The question here is at which thickness of a film with (100) faces the work function of TaNbN2 (Imm2) reaches 4.362 eV, within 0.006 eV, and we answer it with r2SCAN calculations in the unnamed code. The starting point is a set of structures relaxed with LDA, a different method from the one behind these results. Keep in mind, though, that runs are possible at 4.4, 5.8, 7.3 and 8.7 Å and nowhere in between.

First we try 5.8 Å. That gives 4.315 eV. That is too low, and from a single run we can't tell which way to move, so the second run goes at 7.3 Å. It gives 4.361 eV. So we have hit the target of 4.362 eV within the tolerance, and it took two runs in total.